At which biaxial strain in the (0001) plane does the density of ZrHfS4 (P-3m1) come to 4.929 g/cm³, within 0.010 g/cm³? This is answered with MACE-MPA-0+D3(BJ) in MACE 0.3.16. Runs are available only at -1.6, -0.8, 0, +0.8 and +1.6 %.

At −1.6 %, the first run gives 5.161 g/cm³. The next run uses 0 % and gives 5.045 g/cm³. This choice follows from the last result, which was too high, and from the fact that stretching a crystal usually lowers its density.

A linear estimate from the last two runs puts the target near +1.60 %. The closest available setting is +1.6 %, which gives 4.930 g/cm³. That is within the tolerance, so no further run is needed.